Calculations with r2SCAN+D3(BJ), carried out in the unnamed code, are used to find the strain along [100] under uniaxial stress that brings the uniaxial stress of Sr2MgMoO6 (I4/m) to 3.62 GPa, within 0.50 GPa. Of all possible settings, only -2.4, -1.2, +1.2 and +2.4 % are covered by calculations.

The first run, at −2.4 %, gives −5.48 GPa. So far the result is too low, and more stretching needs more tensile stress. The search therefore moves to +1.2 %, which gives 2.57 GPa.

Moving further in the same direction, to +2.4 %, gives 4.98 GPa. Settings +1.2 % and +2.4 % sit next to each other, and their results enclose 3.62 GPa without either falling within the tolerance. Closest is +1.2 %, giving 2.57 GPa. A linear estimate puts the target at about +1.7 %.

In the table that follows, each run is given in the order it was carried out.

| strain (%) | uniaxial stress (GPa) |
|---|---|
| −2.4 | −5.48 |
| 1.2 | 2.57 |
| 2.4 | 4.98 |